To find a crystal with a density of 15.1 g/cm³ (within 0.4 g/cm³) among 12 crystals of space group F-43m, I ran PBE calculations in VASP, one candidate after another. For guidance, the table below gives the known mean atomic mass of each candidate.

```
candidate  mean atomic mass (u)
HoHgF4                    73.59
PbS5                      61.25
Rb2N                      61.65
GaBAs4                    63.37
La4ZnCu                  114.09
Ta2Sn                    160.20
Mg7Te                     37.22
ZrH5                      16.04
W4Sn                     170.81
Ge                        72.63
HfAu4Sb                  181.36
Zn4BeO                    47.76
```

Past results for crystals of space group F-43m show the mean atomic mass and density rising together for the most part, with a higher mean atomic mass generally meaning a higher density. That shaped the order of the search.

I started with GaBAs4, which came out at 5.2 g/cm³. Being below the target, this pointed towards a higher mean atomic mass, so I took HfAu4Sb next, with a mean atomic mass of 181.36 u, and got 14.9 g/cm³. So the answer is HfAu4Sb, at 14.9 g/cm³, found in two runs.